I look for the biaxial strain in the (0001) plane at which the band gap of K2TaNbO6 (R3m) comes to 2.367 eV, within 0.010 eV, using PBE in CP2K 2026.2. I could only run the calculations at 0, +0.75, +1.5 and +2.25 %.

I start at +1.5 %, which gives 2.341 eV. The result lies below the target, but the direction is not yet clear from one run, so I try +0.75 %. That gives 2.266 eV. That moved away from the target, so the next run is at +2.25 %, on the other side, with 2.413 eV. I could not find a setting within the tolerance. +1.5 % and +2.25 % are adjacent settings whose results bracket 2.367 eV, yet both miss it. +1.5 % comes closest, at 2.341 eV. Interpolating linearly between them puts the target at about +1.77 %.